## The mean nearest-neighbour distance of crystals of space group P4/mmm and a search for a target value

Which of 14 crystals of space group P4/mmm has a mean nearest-neighbour distance of 2.66 Å, within 0.03 Å? I calculate the mean nearest-neighbour distance with PBE in VASP 6.6.1, one candidate at a time.

For every candidate I already know the mean atomic mass, as the following table shows.

| candidate | mean atomic mass (u) |
|---|---|
| Rb2Pb2H5Br | 67 |
| Sr2TaVO6 | 50 |
| NaEuGa6 | 74 |
| TiW | 116 |
| ScAlBi2O6 | 59 |
| ZnAlPt6 | 158 |
| Ti2AlAg | 58 |
| TiCo6Mo | 62 |
| TiAlBi2O6 | 59 |
| BaCa2Sn3O9 | 48 |
| W2SO9 | 45 |
| CuAgF2 | 52 |
| Mo2SiN | 58 |
| Sr3HfSn2O9 | 55 |

I choose the next candidate using a trend from earlier results: in crystals of space group P4/mmm, a higher mean atomic mass mostly comes with a larger mean nearest-neighbour distance.

The first candidate is W2SO9. Its mean nearest-neighbour distance comes out as 1.83 Å. Too low, so the next candidate should have a higher mean atomic mass. I pick TiW, with 116 u, which gives 2.66 Å. That matches the target of 2.66 Å, and I stop after two runs.